## Finding the biaxial strain in the (001) plane that gives Co2Ni3Si10 (C2/m) a desired volume per atom

For Co2Ni3Si10 (C2/m), the biaxial strain in the (001) plane is sought at which its volume per atom comes to 12.888 Å³, within 0.020 Å³, by means of PET-OMat-S calculations performed with UPET. Calculations are available only at -2, -1, 0, +1 and +2 %, so the answer can be given only in terms of these settings.

At 0 %, the initial run produces 13.006 Å³. The value obtained so far is too high, and since stretching a crystal usually gives it more volume, the next run was placed at -1 %, which gave 12.894 Å³. With this value inside the tolerance, the search is complete, having taken two runs in total.